Target: a density of 4.89 g/cm³ for Al2Co (P-3m1), within 0.01 g/cm³. Setting varied: pressure. Method: LDA in GPAW. For this question, the choice is limited to 0, 2, 4 and 8 GPa, since those are the only settings at which runs are possible.

At 0 GPa, the result is 4.81 g/cm³.

At this point the result is too low. It is known that pressure raises the density. Following that, the next run uses 2 GPa, and the value there is 4.88 g/cm³. That meets the target within the tolerance, which ends the search after two runs.